Out of 15 sheets that contain tellurium, we look for one with a density of states near the Fermi level of 0.168 states/eV per atom, within 0.020 states/eV per atom, and compute the density of states near the Fermi level one candidate at a time with PBEsol in Quantum ESPRESSO. Here is the mean nearest-neighbour distance for each candidate, taken from earlier calculations.

```
candidate   mean nearest-neighbour distance (Å)
GaAgTeSe                                  2.529
VPtTe2Se2                                 2.515
TiTeS                                     2.516
ZrTe2                                     2.881
ReTeS                                     2.495
Pd2TeSe                                   2.512
PtWTe2Se2                                 2.537
VMoTe2Se2                                 2.558
NiTe                                      2.502
GaAuTeSe                                  2.520
TaPtTe2Se2                                2.584
NbMoTe2Se2                                2.622
HfTeS                                     2.637
WTe2                                      2.720
MnFeP2Te6                                 2.493
```

Here the mean nearest-neighbour distance helps us. For sheets that contain tellurium, earlier results show that a larger mean nearest-neighbour distance mostly means a lower density of states near the Fermi level, so we pick candidates accordingly.

The first candidate is TiTeS, which gives 0.298 states/eV per atom. The result is above the target, so we go for a larger mean nearest-neighbour distance. With TaPtTe2Se2, at 2.584 Å, we get 0.548 states/eV per atom. The rule of thumb fails for TaPtTe2Se2, whose result moves away from the target. We note that mean nearest-neighbour distance isn't all that counts and keep going. Since we're above the target, we try WTe2, with its larger mean nearest-neighbour distance of 2.720 Å. It gives 0.167 states/eV per atom. This crystal fits 0.168 states/eV per atom, and the search ends here after three runs.